SrHfAl2O6 (P4/mmm): finding the pressure that gives a target mean nearest-neighbour distance

This section finds the pressure that gives SrHfAl2O6 (P4/mmm) a mean nearest-neighbour distance of 1.973 Å, within 0.002 Å. All runs used PBEsol as implemented in the unnamed plane-wave code. Only 0, 5, 10 and 15 GPa are available as settings for the runs.

Starting at 10 GPa, we obtain 1.947 Å. The current result is too low. Because pressure usually brings the atoms closer together, the search moved to 0 GPa, which gave 1.973 Å. This lies within the tolerance, which ends the search after two runs.